The aim is to find the biaxial strain in the (0001) plane that brings the volume per atom of Ba4Ta2O9 (P6_3/m) to 17.71 Å³, with a tolerance of 0.04 Å³. Runs were done with r2SCAN in the unnamed code. Runs can only be performed at the following settings: -2.4, -1.2, 0, +1.2 and +2.4 %.

The first run, at +1.2 %, gives 17.90 Å³.

The value so far is too high. Since stretching a crystal usually gives it more volume, the next run uses 0 %, which gives 17.72 Å³.

With this, the tolerance is satisfied and the search was stopped.